The search covers 13 crystals of space group C2/m, with a target formation energy of -1.63 eV/atom and a tolerance of 0.07 eV/atom. Calculations are made with PBEsol in VASP, one candidate at a time. Each candidate is listed below together with its known mean atomic mass.

```
candidate,mean atomic mass (u)
ZrWN2O2,55.8
RuGe,86.8
BaMg2Hg3O6,73.6
YSc4InN6,39.0
Mg3CdO4,31.2
TiMo2SnS8,51.2
Nb5Se2S2,76.3
FeNi,57.3
InCo2CuO4,45.0
TiNbSi4,42.2
Ru3Sb4,112.9
TiFe2,53.2
Al2W3,121.1
```

Earlier results for crystals of space group C2/m show that those with a higher mean atomic mass mostly have a higher formation energy. This is used to guide the choice of candidates.

The search starts with Al2W3, for which 0.01 eV/atom is obtained.

This is too high, so a crystal with a lower mean atomic mass is taken next: FeNi, with 57.3 u. It gives 0.01 eV/atom.

Since the value is too high, Mg3CdO4 is calculated next for its lower mean atomic mass of 31.2 u. The result is -2.33 eV/atom.

A linear estimate from the last two results places the target near a mean atomic mass of 39.0 u. The closest remaining candidate, YSc4InN6 at 39.0 u, yields -1.64 eV/atom.

This matches -1.63 eV/atom within the tolerance, so the search is concluded with this crystal.